Out of 17 crystals of space group P4/mmm that contain arsenic, we wanted the one whose density is 7.433 g/cm³, give or take 0.200 g/cm³. Each candidate was calculated in turn with MACE-MPA-0, using MACE.

The table below gives the mean atomic mass of each candidate, which was known in advance.

| candidate | mean atomic mass (u) |
|---|---|
| GaInAs2 | 83.60 |
| BaPd2As2 | 100.00 |
| Rb6BiAs | 99.59 |
| NaMg4As2P | 37.63 |
| LiZr2AsO6 | 36.03 |
| Na6BiAs | 52.73 |
| SrCo2AsP | 62.28 |
| CaCdAsH | 57.10 |
| Ba2NbAsO6 | 53.85 |
| MgZr2As3Cl | 66.71 |
| TiNbAsC | 56.93 |
| ZrZn4Sb2As2 | 82.90 |
| SrAsNO2 | 41.71 |
| Ca2CuAsO4 | 35.33 |
| Mg4As2Se | 46.58 |
| Mg4As2Te | 53.52 |
| TlPt5As | 179.24 |

For crystals of space group P4/mmm that contain arsenic, earlier results suggest a trend: the mean atomic mass and the density tend to rise together, so those with a higher mean atomic mass mostly have a higher density. This guides which one to pick. The first candidate is Mg4As2Te, and its density comes out at 3.507 g/cm³. The value is too low. Going to a higher mean atomic mass leads to BaPd2As2 at 100.00 u, which gives 7.358 g/cm³. That is close enough to 7.433 g/cm³, so the search stops with this crystal.